SnS2 (CdI2 type): vary share of S replaced by Se until the lattice parameter c is 5.9951 Å (tolerance 0.0050 Å). Calculated with PBE+D3(BJ) using VASP 6.6.1. Runs are available only at 0, 16.7, 66.7, 83.3 and 100 %.

First run at 83.3 % gives 5.9813 Å.

To see which way to go from a value that is too low, run at 16.7 %. It gives 5.8491 Å.

Wrong direction. Next at 100 %, on the other side: 6.0051 Å.

Between 83.3 % and 100 %, which are neighbours among the available settings, the result passes 5.9951 Å, but neither run is within tolerance. Best available: 100 %, 6.0051 Å. Estimated crossing by linear interpolation: about 93 %.